Calculations with PBE+D3(BJ) in VASP 6.6.1, carried out for one candidate at a time, are used to find which of 14 crystals that contain boron has a volume per atom of 10.589 Å³ within 0.300 Å³. The following table gives the known mean atomic mass of every candidate.

```
candidate          mean atomic mass (u)
Sc3Al2B3N8 (Pmm2)                    21
AlB5Sb6 (P-6m2)                      68
B2SbAs3 (P-3m1)                      61
RbBH8O7 (P-1)                        13
Al2B2As3P (P-6m2)                    41
Hg3B2O6 (R-3c)                       65
InB5P6 (P-62m)                       30
AlB7N8 (Cmm2)                        13
B4PN3 (Imm2)                         15
VSnBC (R3m)                          48
ScBN2 (R3)                           21
InB7N8 (Pmm2)                        19
AlB3P4 (Pmm2)                        23
AlB5N6 (P-62m)                       14
```

The choice of candidates rests on a trend seen in earlier results for crystals that contain boron, where a higher mean atomic mass mostly comes with a larger volume per atom.

1. The search begins with VSnBC, whose volume per atom comes out as 12.352 Å³.
2. The value lies above the target. The search therefore moves to Al2B2As3P, with a lower mean atomic mass of 41 u, and obtains 17.013 Å³.
3. With Al2B2As3P, the result moves away from the target, which shows that the mean atomic mass is not all that counts. The search is continued. A result above the target calls for a crystal with a lower mean atomic mass. The next candidate, RbBH8O7 (13 u), gives 9.891 Å³.
4. Following a straight line through the two most recent results leads to a mean atomic mass near 16 u. The next candidate is therefore B4PN3, at 15 u, giving 10.392 Å³.

This crystal thus meets the target of 10.589 Å³ within the tolerance and ends the search after four runs.